**Search among crystals of three elements for a target band gap**

Among 14 crystals of three elements, one with a band gap of 2.7 eV ± 0.2 eV is to be found. revPBE calculations in GPAW are made for one candidate at a time. Prior to these calculations, the structures were relaxed with PBE. Known values of mean atomic mass for all candidates are given in the following table.

| candidate | mean atomic mass (u) |
|---|---|
| Fe6CoPt (P4/mmm) | 73.6 |
| Co2AgRh (P3m1) | 82.2 |
| TiCoSi (P-62m) | 45.0 |
| InAuSb2 (R3m) | 138.8 |
| CaMnTe2 (C2/m) | 87.6 |
| Zn3Hg3P4 (P-43m) | 92.2 |
| YClO (P4/nmm) | 46.8 |
| LuNbO4 (P2_1) | 55.3 |
| Si4GeSn (Imm2) | 50.6 |
| MgNiO2 (P-3m1) | 28.7 |
| Si2GeO6 (C222) | 25.0 |
| HfMoN2 (P4/nmm) | 75.6 |
| Mg2SO4 (P2/c) | 20.7 |
| AlIn3O6 (Cm) | 46.7 |

For crystals of three elements, earlier results indicate that the band gap is mostly smaller when the mean atomic mass is higher. This trend was applied when selecting candidates.

The search is started with Si2GeO6. Its band gap is found to be 4.6 eV. The result is above the target. LuNbO4, whose mean atomic mass is higher (55.3 u), is calculated next, and 2.8 eV is obtained. With this, the sought crystal is found, and no further candidates were calculated.